Runs with r2SCAN in VASP determine the biaxial strain in the (001) plane at which Si3Ge2SnC2 (Pmm2) has a volume per atom of 17.20 Å³, within 0.03 Å³. Only the settings 0, +1, +2 and +3 % are available for this search.

The initial setting is 0 %, and the result is 16.59 Å³. The value so far is too low. Since stretching a crystal usually gives it more volume, the search moves to +1 %, which gives 16.80 Å³.

A straight line through the last two runs reaches the target at about +2.9 %. The nearest available setting is +3 %, and it gives 17.20 Å³. This lies within the tolerance, so the search stops here.